The effective electron mass of crystals of space group I4/mmm and the closest match to a target

Which of 12 crystals of space group I4/mmm has an effective electron mass of 0.302 mₑ, within 0.020 mₑ? The effective electron mass is calculated with PBEsol in CP2K, one candidate at a time. Structural relaxation preceded these calculations and used r2SCAN.

Each candidate's band gap, as found in earlier calculations, appears in the table below.

| candidate | band gap (eV) |
|---|---|
| KNaLa2Sn4O12 | 1.35 |
| SrTa2Bi2O9 | 2.15 |
| Cs2InAgCl4F2 | 1.20 |
| MgSc2O4 | 2.43 |
| KAgO | 1.48 |
| Cs2TeI4Cl2 | 1.38 |
| Sr2Ca2As2O | 1.14 |
| Ca4As2O | 1.09 |
| Cs2InAgCl2F4 | 1.97 |
| Sr4As2O | 1.06 |
| La2MgO4 | 2.29 |
| Li2Ta2CdO7 | 1.84 |

The search is guided by a trend seen in earlier results for crystals of space group I4/mmm: where the band gap is larger, the effective electron mass is mostly larger as well.

1. First comes MgSc2O4. Its effective electron mass is 0.788 mₑ.
2. This is too high, so the next candidate has a smaller band gap: Sr4As2O, at 1.06 eV. It gives 0.233 mₑ.
3. A linear estimate from the last two results points to a band gap of about 1.23 eV. The closest remaining candidate is Cs2InAgCl4F2, at 1.20 eV, which gives 0.339 mₑ.
4. A straight line through the last two results puts the target at a band gap of about 1.15 eV. Of the crystals left, Sr2Ca2As2O comes nearest (1.14 eV) and gives 0.294 mₑ.

This is the crystal that was looked for, and the search stops here.